**Finding the biaxial strain in the (100) plane at which Ba2Tl2CuO6 (I4/mmm) reaches a chosen density**

Calculations with PBE in VASP 6.6.1 are used to find out which biaxial strain in the (100) plane brings the density of Ba2Tl2CuO6 (I4/mmm) to 7.87 g/cm³, to within 0.02 g/cm³. No settings other than -1.5, 0, +1.5 and +3 % can be used in the calculations.

A first run is made at 0 %, and it gives 7.72 g/cm³. Because stretching a crystal usually lowers its density, and the value at this point is too low, it makes sense to move to -1.5 %. This run gave 7.86 g/cm³. This is within the tolerance of the target, so the search ends here.